The task is to find which of 14 films with (11-20) faces that contain phosphorus comes to an electron affinity of 3.655 eV, allowing 0.040 eV. The candidates are calculated with LAK in VASP, one at a time. For the relaxation of the crystal structures, PBE was used, a different method from the one behind these values. The following table shows the band gap of the candidates, which is known from earlier calculations.

| candidate | crystal structure | film | band gap (eV) |
|---|---|---|---|
| K4ZnP2(11-20) | R-3m | 8.5 Å | 0.5 |
| Al4InAs2P3(11-20) | R3m | 4.0 Å | 2.6 |
| AlGaInP3(11-20) | P3m1 | 8.0 Å | 2.0 |
| In2PN(11-20) | P3m1 | 7.8 Å | 1.0 |
| AlInAsP(11-20) | R3m | 8.2 Å | 1.8 |
| AlInP2(11-20) | R3m | 6.1 Å | 1.0 |
| GaAlP2(11-20) | R3m | 3.9 Å | 2.6 |
| Al5AsP4(11-20) | R3m | 7.9 Å | 1.9 |
| B2PN(11-20) | R3m | 7.3 Å | 0.7 |
| BP(11-20) | wurtzite | 14.4 Å | 1.1 |
| Al2SbP(11-20) | R3m | 8.3 Å | 1.4 |
| Al5SbAs3P(11-20) | R3m | 8.2 Å | 1.4 |
| Al2AsP(11-20) | P3m1 | 9.9 Å | 2.3 |
| Al5B5As8P2(11-20) | – | 9 Å, P at the surface | 0.8 |

Earlier results for films with (11-20) faces that contain phosphorus show that those with a larger band gap mostly have a lower value of the electron affinity. This was used to guide the choice of candidates.

1. For the first candidate, BP(11-20), the calculated electron affinity is 4.353 eV.
2. This is too high, so the next candidate has a larger band gap: AlGaInP3(11-20), with 2.0 eV. It gives 3.904 eV.
3. The result lies above the target, so Al2AsP(11-20) is tried next, as its band gap is larger (2.3 eV). It gives 3.630 eV.

Since this lies within the tolerance, this crystal is the one being searched for.